### Lattice parameter c of Mg2Cd2TeS3 (Pmmm) versus pressure: search for a target value

Runs with r2SCAN in VASP 6.6.1 determine at which pressure the lattice parameter c of Mg2Cd2TeS3 (Pmmm) comes to 7.7758 Å, within 0.0100 Å. The available settings are limited to 0, 2, 4 and 8 GPa.

The first run, at 0 GPa, gives 7.8420 Å. The result so far is too high. The search continues on the side indicated by the fact that pressure usually shortens the lattice parameters, with 2 GPa giving 7.7756 Å. This is within tolerance of the target, 7.7758 Å, and the search ends after two runs.